### A target volume per atom among crystals that contain tin

The task: find one of 10 crystals that contain tin whose volume per atom is 22.5 Å³, within 0.5 Å³. We calculate candidates one by one with PET-MAD-S 1.6 in UPET. The table gives the known mean atomic mass of each candidate.

<table>
<tr><th>candidate</th><th>structure</th><th>mean atomic mass (u)</th></tr>
<tr><td>Hf2SiSn</td><td>P2_1/m</td><td>125.9</td></tr>
<tr><td>Cu2HgSnTe4</td><td>I-4</td><td>119.6</td></tr>
<tr><td>MgSnSe2</td><td>R-3m</td><td>75.2</td></tr>
<tr><td>Sn5Se4S</td><td>Immm</td><td>94.1</td></tr>
<tr><td>Si4Ge3Sn</td><td>P3m1</td><td>56.1</td></tr>
<tr><td>SnPbAs2</td><td>R3m</td><td>118.9</td></tr>
<tr><td>Hf2Sn2TeSe2S5</td><td>P1</td><td>86.7</td></tr>
<tr><td>SrSn3</td><td>Cu3Au type</td><td>110.9</td></tr>
<tr><td>GeSn</td><td>R-3m</td><td>95.7</td></tr>
<tr><td>Ba4CdHgSn2</td><td>R-3m</td><td>137.5</td></tr>
</table>

For crystals that contain tin, earlier results link the two properties: when the mean atomic mass is higher, the volume per atom is mostly larger. We choose candidates with this in mind. We start with SrSn3. The result is 28.6 Å³. This is too high. So we pick a crystal with a lower mean atomic mass: Hf2Sn2TeSe2S5, with 86.7 u. It gives 25.2 Å³. The linear estimate gives a mean atomic mass of about 67.5 u. Of the crystals left, MgSnSe2 lies nearest, at 75.2 u. We get 24.1 Å³. The last two results give a linear estimate: a mean atomic mass of about 58.5 u. We take Si4Ge3Sn, at 56.1 u, as the nearest remaining candidate. It gives 22.7 Å³. So this crystal is the one we want. The search ends.